For Si7Sn (P-4m2), we search for the share of Si replaced by Ga that gives a lattice parameter a of 3.9621 Å, within 0.0010 Å. Each run uses MACE-MPA-0 in MACE 0.3.16. The workflow accepts only 0, 3.57, 7.14 and 14.29 % as settings, so the answer has to come from this list.

At 14.29 %, the first calculation yields 3.9784 Å. We begin at the edge of the range and get a value that is too high. This leaves one direction open, so we continue with 7.14 % and obtain 3.9745 Å. We keep going the same way and try 3.57 %, which gives 3.9616 Å. This lies within the tolerance, so the search stops here after three runs. Interpolating between the runs, exactly 3.9621 Å lies at about 3.71 %.